This search looks for the biaxial strain in the (0001) plane that gives Si5Sn (P3m1) a strain normal to the plane of 0.58 %. The tolerance is 0.10 %. Each run uses LDA in CP2K. Only -2.4, -1.2, +1.2 and +2.4 % can be used. Other settings are not available for runs.

The search starts at +2.4 %. The result is -0.98 %. So far the result is too low. Since a crystal that is stretched in a plane usually gets thinner across it, the search moves to -1.2 %. That run gives 0.53 %. That is close enough to 0.58 %. No further runs are needed.